The task is to find a share of Ta replaced by Zr for Ta2NbN3 (P-6). At that share of Ta replaced by Zr, the lattice parameter c should be 2.916 Å, within 0.001 Å. Calculations with PET-OMAD-S in UPET answer this. The settings at which a calculation may be performed are restricted to 0, 8.33, 16.67 and 25 %.

Start at 8.33 %. The result is 2.907 Å. The value is below the target. The direction is not yet known. A second run at 0 % gives 2.900 Å. A linear estimate puts the target near 19.0 %. The nearest setting available is 16.67 %. There the result is 2.914 Å. Progress, but not enough. The next run goes further, to 25 %. The result is 2.920 Å. Result: no setting fits. The neighbours 16.67 % and 25 % straddle the target of 2.916 Å. Both miss it by more than the tolerance. The closer value is 2.914 Å, for 16.67 %. A straight line between the two results reaches the target at about 19.4 %.